Runs with MACE-MPA-0 in MACE determine at which biaxial strain in the (001) plane the density of GaBAs2 (P-4m2) equals 5.301 g/cm³, within 0.010 g/cm³. Our setup supports runs at -2.4, -1.2, 0, +1.2 and +2.4 % only.

At 0 %, the first calculation yields 5.161 g/cm³. The current result is too low, and stretching a crystal usually lowers its density. The next run therefore uses −1.2 % and yields 5.233 g/cm³. A straight line through the two latest results meets the target near −2.3 %, so the next run uses −2.4 % and returns 5.307 g/cm³. This lies within the tolerance of the target, so the search ends here.